The aim is to identify the biaxial strain in the (001) plane for which the effective hole mass of SiO2 (rutile) equals 1.272 mₑ to within 0.010 mₑ. This is addressed by calculations with VASP 6.6.1 at the PBE level. Only the settings -3, -1.5, 0, +1.5 and +3 % could be sampled in the runs.

The initial run is performed at -3 % and gives 1.163 mₑ. Since the value at the extreme setting used first was too low, the search was continued on the only remaining side, with 0 %. A value of 1.276 mₑ was obtained. The target value, 1.272 mₑ, is thus reached within the tolerance, and the search was stopped. Interpolating between the results, a value of exactly 1.272 mₑ corresponds to a setting of approximately -0.11 %.